This search looks among 13 crystals of two elements for a band gap of 9.1 eV within 0.2 eV. Each candidate is calculated in turn with LC-ωPBE in VASP. Before these calculations, all structures were relaxed with r2SCAN.

Below, each candidate is listed with its known mean atomic mass.

```
candidate    structure  mean atomic mass (u)
AuP2            P2_1/c                    86
CdTe       zinc blende                   120
ZnTe       zinc blende                    96
SnS               Pnma                    75
TiO2            rutile                    27
SiGe       zinc blende                    50
MgO          rock salt                    20
SiC             P6_3mc                    20
SiS2             I-42d                    31
Cu3N         ReO3 type                    51
SiSe2            I-42d                    62
BaO          rock salt                    77
HgTe       zinc blende                   164
```

For crystals of two elements, earlier results indicate that band gap mostly falls where mean atomic mass is higher. The search uses this to pick candidates. For the first candidate, ZnTe, the band gap comes out at 6.7 eV. Too low. Next is SiGe, whose mean atomic mass of 50 u is lower, with a result of 5.3 eV. That is further from the target than before, so the mean atomic mass of SiGe did not predict it well. The search continues. Since the result is too low, MgO is chosen next for its lower mean atomic mass of 20 u, and it gives 12.3 eV. Joining the last two results by a straight line gives a mean atomic mass of about 34 u. SiS2, with 31 u, is nearest among those left and yields 9.2 eV. The search is complete after four runs, since this crystal meets the target.